Among 12 crystals of space group Fm-3m, the search is for one with a bulk modulus of 109 GPa within 4 GPa, using r2SCAN calculations in GPAW, one candidate at a time.

For each candidate, the mean nearest-neighbour distance is already known from earlier calculations:

| candidate | mean nearest-neighbour distance (Å) |
|---|---|
| Cs3Bi | 4.06 |
| AlAg3 | 2.79 |
| Li6CdCl8 | 2.60 |
| TaFe3 | 2.57 |
| LiAg7 | 2.89 |
| Rb2NaYCl6 | 2.85 |
| Cs2SnI6 | 3.18 |
| Li3In | 2.88 |
| Cs2PtI6 | 3.02 |
| Zn6Mo | 2.70 |
| Li3Pb | 2.89 |
| Rb2PbCl6 | 2.78 |

The choice draws on earlier results for crystals of space group Fm-3m: those with a larger mean nearest-neighbour distance mostly show a lower bulk modulus.

The first candidate is Rb2PbCl6, with a bulk modulus of 15 GPa. Too low. Next comes TaFe3, whose mean nearest-neighbour distance is smaller, at 2.57 Å, and its result is 173 GPa. Drawing a straight line through the two latest results gives a mean nearest-neighbour distance of about 2.66 Å. Among the remaining crystals, Zn6Mo (2.70 Å) is nearest, with a result of 107 GPa. Thus the crystal being looked for is found after three runs.